The question is at which pressure the lattice parameter c of NaLiNbO2 (P3m1) reaches 8.4081 Å, within 0.0300 Å. Calculations with PBE in VASP 6.6.1 answer it. Calculations are available only at 0, 2.5, 5, 7.5 and 10 GPa.

The first run, at 0 GPa, gives 8.6439 Å.

Since pressure usually shortens the lattice parameters and the present value is too high, 5 GPa is the natural next setting. It yields 8.2646 Å.

A straight line through the last two runs reaches the target at about 3.1 GPa. The nearest available setting, 2.5 GPa, gives 8.4285 Å.

With this value inside the tolerance, no further runs are needed.